The band gap across crystals that contain caesium and a match to the target

Here is how I searched 10 crystals that contain caesium for a band gap of 5.553 eV, to within 0.090 eV. Each candidate was calculated separately with r2SCAN in VASP 6.6.1.

Here are the candidates with their mean atomic mass, which I had beforehand:

| candidate | structure | mean atomic mass (u) |
|---|---|---|
| CsKCl2 | R-3m | 60.73 |
| CsInS2 | R-3m | 77.96 |
| CsLaSn2O6 | P4/mmm | 60.52 |
| Cs2AgSbI6 | Fm-3m | 125.69 |
| Cs2K3AgTeO2 | P-4m2 | 72.29 |
| Cs3RbLi2In2Br12 | R3m | 84.33 |
| CsTlCl3 | cubic perovskite | 88.73 |
| Cs2TeICl5 | I4mm | 77.51 |
| Cs3AgGe4 | Pmmn | 99.64 |
| CsVI3 | P6_3/mmc | 112.91 |

From what we already know about crystals that contain caesium, a smaller band gap usually comes with a higher mean atomic mass. That guided the next pick.

I started with Cs3RbLi2In2Br12, whose band gap came out at 2.751 eV. Too low. Next I took CsKCl2, whose mean atomic mass is lower (60.73 u), and got 5.539 eV. So this is the crystal I was looking for, and I stopped after two runs.